**Determination of the biaxial strain in the (0001) plane that gives BN (P6_3/mmc) a specified minimum direct gap**

The objective is a minimum direct gap of 3.598 eV for BN (P6_3/mmc), to within 0.020 eV, by adjusting the biaxial strain in the (0001) plane. Each run is a PBEsol calculation in Quantum ESPRESSO 7.5. All crystal structures had been relaxed with rev-vdW-DF2 before the present calculations were made. Only the following settings can be evaluated: -2, -1, 0, +1 and +2 %.

The starting point is 0 %. The result there is 3.474 eV. The result lies below the target. To establish the direction, a second run is carried out at -2 %, which yields 3.634 eV. Since the target is bracketed by the runs at -2 % and 0 %, an intermediate setting of -1 % is chosen. The result is 3.557 eV. The search ends without a setting that satisfies the tolerance. Between the adjacent settings -2 % and -1 % the result crosses 3.598 eV, but neither value is close enough. Of the two, -2 % comes closest with 3.634 eV. Interpolating linearly, the target would be reached at about -1.5 %.